The question is which of these 16 crystals that contain selenium has a minimum direct gap of 0.86 eV, within 0.09 eV. The minimum direct gap is calculated with LDA in GPAW 26.7.0 with local orbitals, one candidate at a time. All geometries come from an earlier relaxation with r2SCAN.

Here is the mean atomic mass for all candidates, which was known beforehand.

| candidate | mean atomic mass (u) |
|---|---|
| Mg2SeS (P3m1) | 40 |
| Mg2SeS (P-4m2) | 40 |
| SnPbSeS (Amm2) | 109 |
| Ga2Se2S (Cm) | 66 |
| VTl3Se4 (I-43m) | 122 |
| Cd5SnSeS5 (Cm) | 77 |
| ZnCd2Se2S (Cm) | 80 |
| ZnCdTeSe (Pmm2) | 96 |
| Pb2SeS (P-4m2) | 131 |
| Cd2TeSe (P-4m2) | 108 |
| BeCd5SeS5 (Cm) | 68 |
| Be2TeSe (P-4m2) | 56 |
| Zn3BeSeS3 (R3m) | 48 |
| Zn2AlAgSe4 (I-42m) | 73 |
| Mg2TeSe (P-4m2) | 64 |
| MgCd5SeS5 (Cm) | 69 |

Earlier results for crystals that contain selenium show that those with a higher mean atomic mass mostly have a smaller minimum direct gap. That guides the choice of the next candidate.

First up is BeCd5SeS5. Its minimum direct gap comes out at 0.97 eV.

The last result lies above the target. Going to a higher mean atomic mass, the choice is MgCd5SeS5 with 69 u, giving 1.00 eV.

The value for MgCd5SeS5 went away from the target despite its mean atomic mass, so that property alone does not settle it. The search goes on from here. To bring the value down, the next candidate has a higher mean atomic mass: Zn2AlAgSe4 (73 u). The result is 0.90 eV.

This is close enough to 0.86 eV, and the search ends here after three runs.